Finding the biaxial strain in the (0001) plane at which Al3Ga3As2PN3 (P31m) reaches the wanted volume per atom

Goal: the biaxial strain in the (0001) plane at which the volume per atom of Al3Ga3As2PN3 (P31m) reaches 16.21 Å³, within 0.04 Å³. Calculations with r2SCAN in VASP answer this. Only the settings -3.6, -2.4, -1.2 and 0 % are available for runs.

Run 1 at -1.2 % gives 15.90 Å³.

It is known that stretching a crystal usually gives it more volume. With the value too low, the next setting is 0 %, and it gives 16.20 Å³. The target, 16.21 Å³, is met within tolerance. Search complete.